Searching among point defects in crystals that contain antimony for a target defect formation energy

Which of 9 point defects in crystals that contain antimony has a defect formation energy of 1.2 eV, within 0.1 eV? To answer this, candidates are calculated one after another with PBE+D3(BJ) in VASP 6.6.1. Earlier calculations provide the maximum shift of a host atom of each candidate, as listed below.

```
candidate    crystal structure                                                                        defect  max. shift of a host atom (Å)
SnBi2Sb2Te7              P-3m1                                           Sn-on-Bi antisite, cell of 36 atoms                            0.1
Sb2S3                     R-3m  S-on-Sb antisite, +1.5% biaxial strain in the (0001) plane, cell of 35 atoms                            0.2
ScSbTeSe2                  R3m                            Te-on-Se antisite (next to 6 Sb), cell of 30 atoms                            0.1
BiSbTe2Se                  R3m                                   Te vacancy (next to 3 Bi), cell of 34 atoms                            0.2
SbSeI                     Pnma                                              I interstitial, cell of 25 atoms                            1.6
Sb2Te2S                   P3m1                                    Sb vacancy (site 5 of 6), cell of 44 atoms                            0.3
Bi3SbTe6                   R3m                                    Bi vacancy (site 3 of 3), cell of 29 atoms                            0.2
Sb4Te3Se3                   Pm                                    Se vacancy (site 5 of 6), cell of 39 atoms                            0.3
Bi3SbTe5S                   Pm                                    Te vacancy (site 5 of 5), cell of 29 atoms                            0.4
```

Among point defects in crystals that contain antimony, a larger maximum shift of a host atom has mostly come with a higher defect formation energy in earlier results. The search used this to decide which candidate to try.

The I interstitial in SbSeI is calculated first, with a result of 2.2 eV. This is too high, so a crystal with a smaller maximum shift of a host atom is next: the Te vacancy in Bi3SbTe5S, whose maximum shift of a host atom is 0.4 Å. It gives 1.5 eV. Because this is too high, we move to a smaller maximum shift of a host atom and calculate the S-on-Sb antisite in Sb2S3, whose maximum shift of a host atom is 0.2 Å. This gives 1.2 eV. This crystal is therefore the one the search was looking for.